Mg2Pb (antifluorite): choice of share of Pb replaced by Si for a target bulk modulus

At what share of Pb replaced by Si does the bulk modulus of Mg2Pb (antifluorite) reach 45.37 GPa, within 0.80 GPa? Calculations with PBEsol in VASP answer this. Calculations can be run at 0, 25, 50, 75 and 100 % and at no other settings.

The first calculation is done at 0 %. It gives 38.76 GPa. The first run sat at the edge of the available settings. It came out too low. Settings on only one side are left to try. The run with 50 % gives 47.32 GPa. One result at 0 % and one at 50 % lie on either side of the target. The next run is at 25 %, in between. It gives 43.10 GPa. Between 25 % and 50 % there is no further setting. The target of 45.37 GPa lies between their two results. Each misses it by more than the tolerance. The closer is 50 %, giving 47.32 GPa. A linear estimate places the target near 38 %.